### Biaxial strain in the (010) plane needed for a given volume per atom of PtRuSiGe (P2_1)

Which biaxial strain in the (010) plane gives PtRuSiGe (P2_1) a volume per atom of 14.552 Å³, within 0.030 Å³? Runs with PBE in VASP 6.6.1 are used to find it. Runs are available only at -1.5, 0, +1.5 and +3 %.

The first setting is 0 %. It gives 14.370 Å³. The last result was too low. The next setting was chosen on the side indicated by a known effect. That effect is that stretching a crystal usually gives it more volume. With +3 %, the value is 14.751 Å³. The last two runs, joined by a straight line, point to about +1.4 %. The next run is at +1.5 %, the nearest setting. It gives 14.556 Å³. No further runs are needed. The tolerance is met.